At which biaxial strain in the (001) plane does Sr2HfTiO6 (Fm-3m) reach a density of 6.33 g/cm³, within 0.01 g/cm³? We answer this with PET-MAD-S 1.6 calculations in UPET. We can run at 0, +0.8, +1.6 and +2.4 % only.

The first run, at +1.6 %, gives 6.26 g/cm³.

So far the result is too low. Given that stretching a crystal usually lowers its density, +0.8 % is the natural next step, and it gives 6.33 g/cm³. That is close enough to the target of 6.33 g/cm³, and the search stops here.